### Target density for ZrMoC2 (P4/mmm): search over biaxial strain in the (001) plane

The biaxial strain in the (001) plane is sought at which ZrMoC2 (P4/mmm) has a density of 7.65 g/cm³, to within 0.02 g/cm³. The density is calculated with r2SCAN using VASP. Runs can be performed at -1.5, -0.75, 0, +0.75 and +1.5 %, and at no other setting.

The first run, at 0 %, gives 7.57 g/cm³. It is known that stretching a crystal usually lowers its density. As the value was too low, the search moved to -0.75 %, and the result was 7.66 g/cm³. The run at -0.75 % gives 7.66 g/cm³, which meets the target of 7.65 g/cm³. The search took two runs. Interpolation between the runs gives about -0.667 % as the setting for exactly 7.65 g/cm³.